### Finding the thickness of a film with (100) faces that gives Mg5Te3Se2 (C2/m) a chosen minimum direct gap

For Mg5Te3Se2 (C2/m), we look for the thickness of a film with (100) faces that gives a minimum direct gap of 2.041 eV (within 0.030 eV). Calculations with rSCAN in VASP will tell us. The structures used here were not relaxed with the same method. They had been relaxed with r2SCAN first. The available settings are 4.6, 9.2, 13.7 and 18.3 Å. No values in between can be computed here.

We start at 4.6 Å. The result is 2.158 eV. We started at the extreme setting. The value was too high. So we can only move in one direction, and 9.2 Å comes next. It gives 2.039 eV. The result lies within the tolerance. The search is over after two runs.